Our task concerns SiC (zinc blende). We look for the biaxial strain in the (110) plane at which its minimum direct gap is 4.15 eV, within 0.03 eV. The calculations use LDA and run in CP2K. Only the following settings can be chosen for a run: 0, +1.5, +3 and +4.5 %.

We begin at 0 %. The first run gives 4.60 eV. The first run sat at one end of the range of settings, and its result came out too high. That leaves settings on one side only. The next run, at +1.5 %, gives 4.38 eV. Let us use a straight line through the last two results. It suggests about +3.1 %. The closest setting we can run is +3 %. The result there is 4.14 eV. This result is within the tolerance. No more runs are needed.